Among 10 films that contain calcium, we look for one whose minimum direct gap is 0.52 eV, give or take 0.10 eV, using PBEsol in VASP 6.6.1 to calculate one candidate after another. The following table lists the mean nearest-neighbour distance of the candidates, known from earlier calculations.

```
candidate          crystal structure                    film  mean nearest-neighbour distance (Å)
CaAgAs(11-20)               P6_3/mmc                   4.4 Å                                2.707
Ca2SbCl(11-20)                  P3m1                   6.9 Å                                2.798
CaMoO4(001)                   I4_1/a                   8.5 Å                                1.874
CaF2(111)                   fluorite                  12.5 Å                                2.342
CaAlCuSb2(11-20)                P3m1                   8.8 Å                                2.689
CaMg2Sb2(0001)                 P-3m1                   7.5 Å                                2.856
SrCaPBr(110)                       –  9 Å, Ca at the surface                                2.924
Ca2Si2As3Br3(010)                 Cm                   4.1 Å                                2.440
CaS(001)                   rock salt                  14.1 Å                                2.794
SrCaSi(001)                     Pnma                  18.0 Å                                3.044
```

Within films that contain calcium, earlier results link a larger mean nearest-neighbour distance to a smaller minimum direct gap in most cases. That link steers the choice.

1. First up is Ca2Si2As3Br3(010), which gives 1.59 eV.
2. The value is above the target, so the next choice is CaAlCuSb2(11-20), with a larger mean nearest-neighbour distance of 2.689 Å, and it gives 0.70 eV.
3. A straight line through the last two results puts the target at a mean nearest-neighbour distance of about 2.739 Å. Of the crystals left, CaAgAs(11-20) comes nearest, at 2.707 Å, and gives 0.50 eV.

This is the crystal the search was looking for, found after three runs.